### Searching sheets that contain tungsten for a given energy above the bulk

The task is to find, among 13 sheets that contain tungsten, a crystal with an energy above the bulk of 0.39 J/m² within 0.01 J/m². We use PET-OMat-S+D3(BJ) in UPET and treat the candidates one by one.

For each candidate, the layer spacing is already known from previous calculations. The table collects these values.

| candidate | form | layer spacing (Å) |
|---|---|---|
| WMoTeS3 | 2 layers | 6.4941 |
| WMoSe4 | 3 layers | 6.4232 |
| W2Mo2Te3S5 | 2 layers | 6.8481 |
| WMoSeS3 | 2 layers | 6.2297 |
| WMo2Se3S3 | 2 layers | 6.2845 |
| WS3 | 3 layers | 5.4807 |
| W2MoSeS5 | 2 layers | 6.1972 |
| W2TeSe3 | 2 layers | 6.6450 |
| W3MoSe2S6 | 2 layers | 6.2201 |
| WMoTeSe3 | 2 layers | 6.5974 |
| WMoTe3S | 3 layers | 6.7882 |
| W3MoSeS7 | 2 layers | 6.1946 |
| W2MoSe2S4 | 2 layers | 6.2492 |

Within sheets that contain tungsten, a crystal with a larger layer spacing mostly also has a higher energy above the bulk, according to earlier results. The choice of the next candidate rests on this.

1. The first candidate is W3MoSe2S6, and its energy above the bulk comes out as 0.54 J/m².
2. The value lies above the target. We therefore choose W3MoSeS7, with a smaller layer spacing of 6.1946 Å, and obtain 0.55 J/m².
3. Here W3MoSeS7 departs from the expected trend and moves away from the target, so more than the layer spacing matters. The search continues. We are above the target and move to WS3, whose layer spacing of 5.4807 Å is smaller. This gives 0.39 J/m².

With this crystal the search reaches its goal. It takes three runs in all.